How to find the biaxial strain in the (001) plane that gives ZnAl2O4 (spinel) a wanted volume per atom

Our question is simple to state: what biaxial strain in the (001) plane brings the volume per atom of ZnAl2O4 (spinel) to 9.181 Å³, to within 0.010 Å³? Calculations with PET-OMAD-S+D3(BJ) in UPET will tell us. Runs are available at -2.4, -1.6, -0.8 and 0 % and at no other settings.

A first calculation at 0 % yields 9.322 Å³. Our current value is too high. Because stretching a crystal usually gives it more volume, the next run uses -0.8 %, and the result is 9.253 Å³. The straight line through our last two points crosses the target near -1.63 %. Running at -1.6 %, the closest setting, gives 9.187 Å³. We are now close enough to the target of 9.181 Å³, and the search is complete after three runs.